We ask at which share of Ag replaced by In the distance to the site's neighbours of AlAg4 (R-3m) reaches 2.956 Å, within 0.001 Å. We answer this with MACE-MPA-0 calculations in MACE 0.3.16. Calculations are available only at 0, 3.57, 6.25 and 25 %.

Our first run uses 0 % and returns 2.908 Å. Starting from the end of the range gives a value that falls short of the target. All remaining settings lie on one side. The next choice is 6.25 %, giving 2.958 Å. The target lies between the results at 0 % and 6.25 %, so the next run is at 3.57 %, between the two. It gives 2.956 Å. This agrees with the target within the tolerance, and the search ends.